# Tuning the band gap of Na2CO3 (C2/m) through the strain along [001] under uniaxial stress

We ask at which strain along [001] under uniaxial stress the band gap of Na2CO3 (C2/m) reaches 3.824 eV within 0.007 eV, and answer this with PBEsol calculations in VASP. We compute this quantity only at 0, +1, +2 and +3 %.

We start at 0 % and obtain 3.954 eV. Because the first run sits at an extreme setting and its value exceeds the target, every remaining candidate lies on one side. The next run uses +2 % and yields 3.865 eV. The straight line through the two most recent points crosses the target at roughly +2.9 %. Running at +3 %, as close as the settings allow, gives 3.820 eV. The result meets the tolerance, and no further runs are needed.

The complete set of runs, in the order we ran them, is as follows.

| strain (%) | band gap (eV) |
|---|---|
| 0 | 3.954 |
| 2 | 3.865 |
| 3 | 3.820 |